To identify which of 10 crystals of two elements had a density of states at the Fermi level of 0.42 states/eV per atom within 0.02 states/eV per atom, the candidates were calculated individually with r2SCAN+rVV10 in the unnamed plane-wave code. For each candidate, the volume per atom obtained in earlier calculations is listed in the table that follows.

| candidate | structure | volume per atom (Å³) |
|---|---|---|
| CoRh | WC type | 12.444 |
| ZrC | NiAs type | 12.972 |
| InS | P6_3/mmc | 26.432 |
| Cd4N | Pm-3m | 19.321 |
| ZrC | rock salt | 13.007 |
| AlRh | WC type | 13.837 |
| InS | NiAs type | 22.103 |
| Ag2O | CdI2 type | 13.923 |
| CuRh | WC type | 12.761 |
| NiCu | R-3m | 10.720 |

Earlier work on crystals of two elements had shown a general tendency for a larger volume per atom to accompany a lower density of states at the Fermi level, and the search followed this tendency. Ag2O was calculated first, and its density of states at the Fermi level was found to be 0.62 states/eV per atom. To lower the result, a candidate with a larger volume per atom was selected, namely Cd4N (19.321 Å³). It gave 0.43 states/eV per atom. This crystal matched the target of 0.42 states/eV per atom, and the search ended after two runs.